For PbTiO3 (P4mm), I searched for the strain along [100] under uniaxial stress that gives a volume per atom of 13.2 Å³ within 0.1 Å³, using AM05 in SIESTA. There are no runs outside -3.6, -2.4, -1.2 and 0 %, so intermediate settings cannot be checked.

The initial calculation at -2.4 % gives 12.9 Å³. Below the target, and one run cannot tell which way to move. At 0 %: 12.6 Å³. That step went the wrong way, so next is -3.6 %, on the other side: 13.2 Å³. The target was 13.2 Å³, and this result is within the tolerance, which ends the search.